At what strain along [010] under uniaxial stress does AlGaAsP (Pm) have a volume per atom of 20.99 Å³, within 0.03 Å³? This is determined by calculation, using PBEsol in VASP. Only the settings -4.5, -3, -1.5 and 0 % are available for calculation.

The first run, at 0 %, gives 21.50 Å³. It is known that stretching a crystal usually gives it more volume. As the present value is too high, the next run uses -3 %, which returns 21.16 Å³.

Drawing a straight line through the two most recent results puts the target near -4.5 %. At -4.5 %, the closest available setting, the result is 20.98 Å³. The result is within tolerance of the target of 20.99 Å³, and the search closes here.